Target: a minimum direct gap of 1.605 eV for SiC (zinc blende), within 0.050 eV. The thickness of a hydrogen-capped film with (110) faces is varied in LDA runs with GPAW 26.7.0. Relaxation of the structures was done earlier with PBE, not with the method used here. We can run at 4.6, 9.3, 13.9 and 18.6 Å only.

First run at 13.9 Å: 1.698 eV. This is above the target. With a single run the direction is unclear, so 9.3 Å is tried next: 1.962 eV. Wrong direction. Next is 18.6 Å, on the other side, which gives 1.574 eV. This is within tolerance of the target, so the search ends.